What share of V replaced by Hf brings the maximum zone-centre vibration frequency of VCo (CsCl type) to 253.6 cm⁻¹, within 7.0 cm⁻¹? This was settled by calculations with r2SCAN, using the unnamed plane-wave code. Runs can only be carried out at the following settings: 0, 25, 50, 75 and 100 %.

A value of 274.9 cm⁻¹ was obtained from the first run, at 25 %.
Too high a value was obtained, and one run does not show which way to go. A second run at 75 % gave 219.2 cm⁻¹.
The last two runs, joined by a straight line, reach the target at about 44 %. The run at 50 %, the nearest available setting, gave 241.2 cm⁻¹.
Neither 25 % nor 50 % gives a result within the tolerance, although the target of 253.6 cm⁻¹ lies between their results and no available setting lies between them. The closest value, 241.2 cm⁻¹, was obtained with 50 %. The target would be reached at about 41 % on a straight line between the two.